The question is which of 13 crystals of three elements has an effective hole mass of 0.19 mₑ, to within 0.04 mₑ. The effective hole mass is calculated for one candidate at a time with GPAW at the TASK level. Before these calculations, the structures were relaxed using PBEsol. For each candidate the minimum direct gap has been computed before, and the results are set out here.

\begin{tabular}{lrr}
\hline
candidate & structure & minimum direct gap (eV) \\
\hline
NaInS2 & R-3m & 3.33 \\
Sc2AlN3 & I4/mmm & 1.17 \\
ScGaN2 & R-3m & 3.83 \\
ZnHgSe2 & P3m1 & 1.01 \\
BaGeO3 & Amm2 & 2.54 \\
Si4GeSn & I-4m2 & 0.67 \\
ScGa2N3 & I-4m2 & 3.61 \\
AlGa2N3 & I-4m2 & 3.70 \\
AlInP2 & P3m1 & 2.72 \\
Pb2SeS & P3m1 & 2.18 \\
ZrCoSb & half-Heusler & 2.19 \\
LiPbBr3 & cubic perovskite & 2.70 \\
MgZnSe2 & R3m & 3.30 \\
\hline
\end{tabular}

Which candidate to try is decided with reference to crystals of three elements, for which earlier work shows that a larger minimum direct gap is mostly accompanied by a larger effective hole mass.

The calculation for Pb2SeS, the first candidate, yields 0.30 mₑ. To lower the result, a candidate with a smaller minimum direct gap is needed, and Sc2AlN3 (1.17 eV) is calculated next, giving 0.41 mₑ. That Sc2AlN3 moves the result away from the target indicates that the minimum direct gap is only a partial guide. The search is continued. As the result exceeds the target, the next candidate should have a smaller minimum direct gap. Si4GeSn, with 0.67 eV, yields 0.16 mₑ. The target of 0.19 mₑ is matched to within the tolerance, and the search among the crystals stops here.